### Finding the biaxial strain in the (10-10) plane that gives BiFeO3 (R3c) a chosen maximum atomic spin moment

This section follows a search for the biaxial strain in the (10-10) plane at which the maximum atomic spin moment of BiFeO3 (R3c) equals 2.062 μB within 0.010 μB, using LDA in VASP. Runs exist for -1, 0, +1 and +2 % and for no other settings, so the question has to be answered on this grid.

A first calculation at 0 % yields 2.180 μB. The result is too high, but from one point we cannot yet see the direction. A second run at +2 % gives 2.280 μB. Since the last step took us the wrong way, we go to the other side, to -1 %, and obtain 2.069 μB. With this value inside the tolerance, the search is complete after three runs.

For reference, the runs described in this section are gathered below, listed in the order in which they were performed.

| strain (%) | max. spin moment of an atom (μB) |
|---|---|
| 0 | 2.180 |
| 2 | 2.280 |
| -1 | 2.069 |